**The biaxial strain in the (001) plane at which ZnS (zinc blende) attains a given strain normal to the plane**

The question is at which biaxial strain in the (001) plane the strain normal to the plane of ZnS (zinc blende) reaches 2.633 %, within 0.300 %. Calculations with PBE in CP2K answer it. No settings other than -2.4, -1.2, +1.2 and +2.4 % were accessible to the calculations.

Starting at +1.2 %, the result is -1.402 %. The value so far is too low. Since a crystal that is stretched in a plane usually gets thinner across it, the next setting is -1.2 %, which gives 1.377 %. A straight line through the last two runs reaches the target at about -2.3 %. The nearest available setting, -2.4 %, gives 2.736 %. The result meets the target of 2.633 % within the tolerance, so the search stops here.